### Worked example: a target density among crystals of space group Pm that contain platinum

Task: search 14 crystals of space group Pm that contain platinum for a density of 13.4 g/cm³ within 0.1 g/cm³, running MACE-MPA-0 in MACE 0.3.16 for one candidate at a time.

The candidates, with their known mean atomic mass:

```
candidate      mean atomic mass (u)
CrFe3NiPt                        79
NiPdPt2Si2Ge2                    95
NiPd2PtSi4                       72
Fe4CoNi4Pt                       71
Ni3PtSi2Ge2                      72
Fe2Ni5Pd4Pt                      85
CoPtSiGe                         89
Co3PtSiGe3                       77
NiPt2IrSi4                       94
Fe2Ni4PdPt                       81
Pt8Si7Ge                        114
Cu3AgPt2                        115
PtIr2RuSi4                       99
Ni3PdPt4Si8                      80
```

Use the trend found earlier for crystals of space group Pm that contain platinum: a higher mean atomic mass mostly means a higher density.

1. First, CoPtSiGe. Its density comes out as 10.4 g/cm³.
2. This is too low, so a crystal with a higher mean atomic mass comes next: Pt8Si7Ge, with a mean atomic mass of 114 u. It gives 12.3 g/cm³.
3. To bring the value up, we choose a higher mean atomic mass. Cu3AgPt2 has 115 u and gives 13.3 g/cm³.

This crystal meets the tolerance and ends the search.